Objective: one of 11 crystals of three elements with a maximum zone-centre phonon frequency without LO shift of 415 cm⁻¹, to within 10 cm⁻¹. Method: PBEsol in VASP, one candidate per run. Prior values of mean atomic mass for every candidate are given in the table below.

| candidate | structure | mean atomic mass (u) |
|---|---|---|
| Ni2AgSn | Heusler | 86 |
| NbMn2Al | Heusler | 57 |
| MgMnO3 | I4/mcm | 25 |
| CrAlFe2 | Heusler | 48 |
| MgHgO2 | Pmmn | 64 |
| KAgCl2 | Cm | 54 |
| Li2InCu | Heusler | 48 |
| CaZn3S4 | P3m1 | 46 |
| CaBe2Sb2 | P-3m1 | 60 |
| Al4As3P | Pm | 45 |
| Sr2AsI | R-3m | 94 |

Among crystals of three elements, previous calculations indicate that those with a higher mean atomic mass mostly have a lower maximum zone-centre phonon frequency without LO shift, which is used to select the next candidate.

The first candidate, NbMn2Al, gives a maximum zone-centre phonon frequency without LO shift of 348 cm⁻¹. The value falls short of the target. CrAlFe2, whose mean atomic mass is lower at 48 u, is calculated next. It gives 394 cm⁻¹. Linear estimate: mean atomic mass of about 44 u. Among the remaining candidates, Al4As3P (45 u) is nearest and yields 407 cm⁻¹. As this result lies within tolerance of the target value, this crystal is the one sought.